## In search of the right biaxial strain in its plane: the band gap of MoO3 (single layer)

At which biaxial strain in its plane does the band gap of MoO3 (single layer) reach 2.84 eV, within 0.03 eV? Calculations with HSE06 in VASP are used to answer this question. The atomic positions and cell shapes come from a prior relaxation at the PBE level. Calculations are available only at the following settings: -1.6, -0.8, 0, +0.8 and +1.6 %.

The first run, at 0 %, gives 3.14 eV. Too high, then, though one run cannot tell which way to adjust. A second run at +1.6 % produces 3.41 eV. A straight line through the previous two results meets the target at approximately −1.78 %. Running at the nearest available setting, −1.6 %, gives 2.82 eV. This meets the target within the tolerance, and three runs were needed in all.